We want to find the biaxial strain in the (001) plane at which Pt2SiGe (Pmc2_1) has a density of 12.678 g/cm³, give or take 0.020 g/cm³. To do so, we run calculations with PBE in CP2K. Only the following settings can be computed: -1, 0, +1 and +2 %.

A first calculation at +1 % yields 12.434 g/cm³.

The value so far is too low. Since stretching a crystal usually lowers its density, the next setting to try is -1 %, on the side this points to. It gives 12.678 g/cm³. The value now falls within the accepted range around the target, so the search is complete after two runs.